Among 16 crystals that contain boron, the aim was to find one whose volume per atom is 20.521 Å³, give or take 0.500 Å³. Each candidate was calculated in turn with r2SCAN, using VASP 6.6.1.

We already have the mean atomic mass for all of them, as listed here.

| candidate | mean atomic mass (u) |
|---|---|
| AlBPN (Pmm2) | 21 |
| CoNi2B3 (Amm2) | 35 |
| AlB3As4 (P-43m) | 45 |
| GaB2N3 (P3m1) | 22 |
| Al2B6AsP7 (P3m1) | 26 |
| Ga2BP3 (I-4m2) | 41 |
| BP (zinc blende) | 21 |
| AlIn2BN4 (I-4) | 40 |
| Al2InBP4 (P3m1) | 38 |
| InBSbP (P3m1) | 70 |
| LuScB2S6 (R-3) | 43 |
| MnCo2Ni4PtB8 (Cm) | 43 |
| ScBSb2 (P3m1) | 75 |
| Ni2B (antifluorite) | 43 |
| Y2Al3B3N8 (Pm) | 25 |
| NiB (NiAs type) | 35 |

Among crystals that contain boron, a higher mean atomic mass usually goes with a larger volume per atom, at least in earlier results. That steered which candidates I picked.

AlBPN was calculated first and gave a volume per atom of 11.133 Å³. Being below the target, this pointed towards a higher mean atomic mass, so I took AlB3As4 next, with a mean atomic mass of 45 u, and got 15.997 Å³. A straight line through the last two results puts the target at a mean atomic mass of about 67 u. Of those left, InBSbP comes nearest with 70 u, and it gave 20.623 Å³. So this is the crystal in question, and the search ended after three runs.